### The surface energy of films with (11-20) faces: a search for a set value

The task is to find a crystal with a surface energy of 0.63 J/m², within 0.05 J/m². There are 10 films with (11-20) faces to choose from. We calculate them one by one with PET-MAD-S 1.6+D3(BJ) in UPET.

For each candidate, earlier calculations provide the mean nearest-neighbour distance. The following table collects them.

```
candidate           crystal structure   film  mean nearest-neighbour distance (Å)
KBiS2(11-20)                     R-3m  8.2 Å                                2.717
Ga2InSbAs2(11-20)                P3m1  4.3 Å                                2.483
InAlN2(11-20)                    P3m1  9.9 Å                                1.914
GaInSb2(11-20)                    R3m  6.7 Å                                2.681
CaGa2P2(11-20)               P6_3/mmc  7.7 Å                                2.410
Zn2BeHg2Te5(11-20)                R3m  6.6 Å                                2.595
ZnSiN2(11-20)                    P3m1  4.6 Å                                1.743
Zn2Cd3Se2S3(11-20)                R3m  8.1 Å                                2.400
Zn4CdSe5(11-20)                   R3m  8.1 Å                                2.417
Al3GaAsP3(11-20)                  R3m  5.8 Å                                2.340
```

Earlier results for films with (11-20) faces show a pattern. Those with a larger mean nearest-neighbour distance mostly have a lower surface energy. We use this to choose the next candidate.

1. We start with CaGa2P2(11-20). The result is 1.09 J/m².
2. This lies above the target. So we move to a larger mean nearest-neighbour distance. GaInSb2(11-20) has 2.681 Å and gives 0.62 J/m².

The result is close enough to 0.63 J/m², and the search stops here.